# Si7SnC8 (P3m1): finding the shear strain between [11-20] and [0001] that gives a chosen band gap

This section determines the shear strain between [11-20] and [0001] at which Si7SnC8 (P3m1) attains a band gap of 1.51 eV, with a tolerance of 0.02 eV. All runs use GFN1-xTB in tblite. Runs are possible at 0, +2.25, +4.5 and +6.75 % and at no other setting.

A first calculation at 0 % gives 1.85 eV.
With the first run at the edge of the range and its value too high, one side of the range is closed. The next run is at +4.5 %. Its value is 1.64 eV.
The last two runs define a straight line. It meets the target at roughly +7.3 %, so the next run is at +6.75 %. The value is 1.51 eV.
This lies within the tolerance. The search ends here.